The aim is to find which of 8 crystals of space group P3m1 has an effective hole mass of 0.203 mₑ to within 0.020 mₑ. Candidates are taken one at a time and calculated with r2SCAN+D3(BJ) in the unnamed plane-wave code.

From earlier calculations, the band gap of each candidate is already known. The values are listed below.

```
candidate  band gap (eV)
ScGaN2               2.7
AlGaTe2              0.9
TiSnSe2S2            0.3
In4TeSeS2            0.6
GaIn3Se3S            1.0
Zn4Te2SeS            1.0
ScSbTe3              0.9
Ga3InS4              1.8
```

Earlier results for crystals of space group P3m1 show that those with a larger band gap mostly also have a larger effective hole mass. We used this to guide the choice of candidates. The search begins with Zn4Te2SeS. Its effective hole mass is 0.299 mₑ. Since the value is too high, the next choice is AlGaTe2, with a smaller band gap of 0.9 eV. Its result is 0.386 mₑ. The result for AlGaTe2 moved away from the target, against the rule of thumb, so the band gap is not all that counts. We continue the search. Since the value is too high, the next choice is In4TeSeS2, with a smaller band gap of 0.6 eV. Its result is 0.358 mₑ. Too high, so we move to a smaller band gap. The candidate TiSnSe2S2 has 0.3 eV and gives 0.202 mₑ. This is the crystal we were looking for, so the search ends here.